Using VASP 6.6.1 with r2SCAN+D3(BJ), the electron affinity is calculated for one of 11 films with (110) faces after another, until one comes within 0.10 eV of 1.40 eV. Before these calculations, all structures had been relaxed with PBEsol.

For each candidate, the band gap is known from earlier calculations:

```
candidate     crystal structure                    film  band gap (eV)
BP(110)             zinc blende                   9.6 Å            0.8
Ga3AsP2(110)             Cmc2_1                  11.4 Å            1.6
In2BiP(110)                   –  8 Å, Bi at the surface            0.3
InN(110)            zinc blende                   8.8 Å            0.6
CaCl2(110)             fluorite                  11.7 Å            5.0
CdCN2(110)                I-42d                   6.9 Å            2.9
ZnS(110)            zinc blende                  15.2 Å            2.9
CaGeN2(110)               I-42d                   7.7 Å            2.4
Hg2TeSe(110)             Pmc2_1                   7.7 Å            0.9
SnS2(110)                 I-42d                  12.2 Å            1.9
MgS(110)              rock salt                   9.2 Å            2.0
```

For films with (110) faces, earlier results point to a simple pattern: the band gap and the electron affinity tend to move in opposite directions. A larger band gap mostly means a smaller electron affinity, and the choice follows from that.

Starting with ZnS(110), the calculation gives 3.38 eV. That is above the target. Next comes CaCl2(110), with a larger band gap of 5.0 eV, and it gives 1.46 eV. So this is the crystal in question, and the search stops after two runs.